### Adjusting biaxial strain in the (110) plane to reach a chosen mean nearest-neighbour distance in Ba2Hf3PbO9 (P4/mmm)

Goal for Ba2Hf3PbO9 (P4/mmm): find the biaxial strain in the (110) plane that gives a mean nearest-neighbour distance of 2.2647 Å, to within 0.0010 Å. Runs are done in UPET 0.3.1 at the PET-OMat-S level. Calculations are limited to -1.5, -0.75, 0, +0.75 and +1.5 %.

The first setting tried is 0 %, which gives 2.2601 Å. Stretching a crystal usually moves its atoms apart. With the value too low, that points to +0.75 % as the next setting. Result: 2.2646 Å. Target reached, and the search ends after two runs.